Out of 8 films that contain scandium, which one has an electron affinity of 2.204 eV, to within 0.020 eV? I calculated the candidates one by one with HSE03 in VASP. All structures used here come from an earlier relaxation with r2SCAN. From earlier calculations, the band gap of each candidate is already known:

```
candidate	crystal structure	film	band gap (eV)
YScN2(010)	C2/m	5.0 Å	0.41
Sc3AlN4(010)	C2/m	4.6 Å	1.13
ScGaN2(11-20)	P3m1	8.4 Å	2.60
ScOF(010)	P2_1/c	7.7 Å	3.32
Sc3InN4(100)	I4/mmm	11.3 Å	2.09
Sc5InN6(100)	C2/m	14.3 Å	0.99
Sc4AlN5(010)	Immm	6.7 Å	1.34
ScCuTe2(11-20)	P3m1	8.5 Å	1.60
```

To choose the next candidate, it helps that for films that contain scandium a larger band gap has mostly gone with a smaller electron affinity in earlier results. Starting with Sc4AlN5(010), the calculated electron affinity is 2.767 eV. Too high, so the next choice is Sc3InN4(100), whose band gap is larger at 2.09 eV. The result is 2.301 eV. Since the result is too high, I moved to a crystal with a larger band gap, namely ScGaN2(11-20) (2.60 eV), which gives 2.207 eV. This crystal matches the target within tolerance, which ends the search.